**Which of the films with (11-20) faces has the wanted ionisation energy**

Goal: an ionisation energy of 4.50 eV, with a tolerance of 0.08 eV. Candidates: 10 films with (11-20) faces. Method: PBEsol in GPAW 26.7.0, one crystal per run.

The band gap of every candidate is known from earlier calculations and listed below.

```
candidate          crystal structure             film  band gap (eV)
Ge5Sn(11-20)                    P3m1  6.2 Å, H-capped           1.03
AlBP2(11-20)                     R3m            5.3 Å           0.59
SrPbF4(11-20)                   R-3m            4.1 Å           5.13
Ge2TeSe(11-20)                   R3m            6.1 Å           0.45
ZnSe(11-20)                 wurtzite            6.0 Å           2.32
B2PN(11-20)                     P3m1            5.8 Å           0.82
GeTe(11-20)                      R3m            8.3 Å           0.52
CaCdF4(11-20)                   R-3m            3.8 Å           4.37
GaInAsN(11-20)                   R3m            7.2 Å           0.20
Li2AlAuAs2(11-20)                R3m            4.3 Å           1.77
```

For films with (11-20) faces, a larger band gap has mostly come with a higher ionisation energy in earlier results, and the choice uses this.

1. Starting with Li2AlAuAs2(11-20) gives 4.62 eV.
2. Too high. A crystal with a smaller band gap comes next: Ge5Sn(11-20), at 1.03 eV. It gives 4.60 eV.
3. The last result is above the target, so the search moves to a smaller band gap. B2PN(11-20), with 0.82 eV, gives 5.31 eV.
4. Band gap pointed one way, but the result for B2PN(11-20) went the other. The rule of thumb has limits. To bring the value down, the next candidate has a smaller band gap: GaInAsN(11-20) (0.20 eV). It returns 4.47 eV.

Done in four runs: this crystal is the one that was looked for.